Here there are 10 crystals that contain magnesium, and the goal is the one whose mean nearest-neighbour distance comes to 2.2190 Å, within 0.0400 Å. Each candidate is calculated separately with SevenNet-0, using SevenNet 0.13.0.

Each candidate's mean atomic mass is already available, as listed here:

```
candidate   structure  mean atomic mass (u)
MgHg5Se3S3       P3m1                 113.4
MgCd2Te3         P3m1                 105.3
MgAs2O6       P-42_1m                  30.0
CaMgAsBr         Pmm2                  54.8
Mg2SiSnP4         I-4                  39.9
MgZn5Cd2O8       P3m1                  44.0
Mg3CdH6F2        Amm2                  19.1
Mg4HgTe5          I-4                  93.6
Li2MgGeO4        C2/m                  21.9
MgZrO3            R3c                  32.7
```

Earlier results for crystals that contain magnesium show that a higher mean atomic mass mostly goes with a larger mean nearest-neighbour distance, and we use that to pick the next candidate.

First up is Mg4HgTe5, which gives 2.8220 Å. We're above the target, so we pick Mg2SiSnP4, whose mean atomic mass of 39.9 u is lower. That gives 2.3797 Å. Following a straight line through the last two results lands at a mean atomic mass near 20.4 u. Mg3CdH6F2, at 19.1 u, is the nearest remaining match, and it gives 1.9292 Å. A straight line through the last two results puts the target at a mean atomic mass of about 32.5 u. Among the candidates left, MgZrO3 comes nearest with 32.7 u, and it gives 2.0653 Å. If you put the results up on the board next to the rule that guided the search, they say the mean atomic mass of the crystal we are looking for ought to lie between 32.7 u and 39.9 u. When we check the candidates we have not tried yet, though, none of them lands in that range. The nearest result was 2.0653 Å, which came from MgZrO3.